To find a crystal among 12 crystals that contain phosphorus with a Debye temperature of 487 K (within 30 K), candidates were calculated one after another at the PBEsol level using Quantum ESPRESSO.

The following table collects the mean nearest-neighbour distances of the candidates, which are known from earlier calculations.

```
candidate,structure,mean nearest-neighbour distance (Å)
In2AsP,I-42d,2.5696
BaRh2P2,I4/mmm,2.5368
Sr2AuP,Heusler,3.2063
YP,rock salt,2.8005
GaIn2AsP2,P3m1,2.4710
Al4AsP3,P3m1,2.3815
B6PN5,R3,1.6103
BP,wurtzite,1.9522
AlGaPN,P3m1,2.0585
Ca2PCl,R-3m,2.8485
Al4As3P,Cm,2.4156
Ga3SbP2,I-4m2,2.4217
```

Among crystals that contain phosphorus, a larger mean nearest-neighbour distance has mostly gone with a lower Debye temperature in earlier results, and the choice of candidates is guided by this.

The first candidate is Ga3SbP2, with a calculated Debye temperature of 349 K.

Since the result falls short of the target, we moved to a smaller mean nearest-neighbour distance and calculated Al4AsP3 (2.3815 Å), obtaining 476 K.

With this result, the search has found the crystal it was looking for, after two runs.